We want a crystal with an elastic constant C33 of 632.2 GPa, within 20.0 GPa, from a list of 10 crystals that contain carbon. Method: PET-OMAD-S, program: UPET, one candidate per run.

Each candidate's formation energy is known from previous calculations and listed below.

| candidate | structure | formation energy (eV/atom) |
|---|---|---|
| TaVC2 | P4/mmm | -0.5564 |
| TiWC | P3m1 | -0.5405 |
| GeSn2C | P3m1 | 0.6273 |
| Nb2SiC | P4/mmm | -0.0765 |
| Hf4CN | I-4m2 | -1.0346 |
| ZrTi2CN2 | I4/mmm | -1.5530 |
| MgTl2C2 | P-3m1 | 1.2601 |
| NbV5C3 | P31m | -0.5247 |
| HfTa2C3 | I4/mmm | -0.8246 |
| VWSi2C4 | P3m1 | 0.0945 |

In earlier results for crystals that contain carbon, those with a higher formation energy mostly showed a lower elastic constant C33. So we lean on the formation energy when choosing.

VWSi2C4 goes first and gives 418.4 GPa. That falls short. Trying a lower formation energy with HfTa2C3 (-0.8246 eV/atom) gives 639.1 GPa. That matches 632.2 GPa within the tolerance, so this is our crystal.